Calculations with PBEsol in SIESTA, carried out for one candidate at a time, are used to find which of 9 crystals of two elements has a bulk modulus of 143 GPa within 8 GPa. From earlier calculations, the candidates have the following values of volume per atom.

```
candidate	volume per atom (Å³)
GeC (zinc blende)	12.144
SiGe (Imm2)	21.648
WSi2 (I4/mmm)	13.424
SnO2 (fluorite)	11.273
MnNi (CsCl type)	11.836
RhSi (P2_13)	12.863
NaBr (rock salt)	26.188
LaGe3 (Cu3Au type)	21.235
KNa (CsCl type)	50.249
```

Earlier calculations on crystals of two elements indicate that volume per atom and bulk modulus mostly move in opposite directions: a larger volume per atom usually accompanies a lower bulk modulus. The candidates are chosen accordingly.

RhSi is taken first and gives 242 GPa. Since the result is too high, NaBr is chosen next for its larger volume per atom (26.188 Å³). Its calculation yields 22 GPa. Joining the two latest results by a straight line gives a volume per atom of roughly 18.859 Å³ for the target. Among those left, LaGe3 (21.235 Å³) is nearest, and its result is 72 GPa. A linear estimate from the last two results puts the target near a volume per atom of 14.202 Å³. The nearest remaining candidate is WSi2, at 13.424 Å³, which yields 229 GPa. The search ended without a match. The results so far and the rule that guided the search place the wanted crystal at a volume per atom between 13.424 Å³ and 21.235 Å³, but none of the untried candidates lies in that range. The closest result was that of LaGe3, at 72 GPa.